This search seeks the pressure at which the change in volume per atom of GeO2 (rutile) equals -4.3 % within 0.2 %, computed with PBEsol+D3(BJ) in GPAW. Calculations are available only at 3, 6, 9 and 12 GPa.

At 9 GPa, the result is -3.3 %.

This is too high, and one run does not show the direction, so a second run follows at 12 GPa. It gives -4.2 %. This is within tolerance of the target, and no further runs are needed.